Adjustment of share of S replaced by Se to reach a specified mean nearest-neighbour distance for Cd4TeS3 (Amm2)

For Cd4TeS3 (Amm2), the share of S replaced by Se yielding a mean nearest-neighbour distance of 2.608 Å to within 0.005 Å is sought. PET-OMat-S calculations with UPET are used for this purpose. No settings other than 0, 33.3, 66.7 and 100 % were available for the calculations.

A value of 2.624 Å results from the initial calculation at 33.3 %. The result is too high. Since a single run does not indicate which direction to take, a further calculation at 100 % is made, yielding 2.710 Å. As the value moved away from the target, the search is turned around, and the next run at 0 % yields 2.610 Å. This result is within the tolerance, so the search was concluded.

The following table gives all runs described above, in the sequence in which they were carried out.

| share replaced (%) | mean nearest-neighbour distance (Å) |
|---|---|
| 33.3 | 2.624 |
| 100 | 2.710 |
| 0 | 2.610 |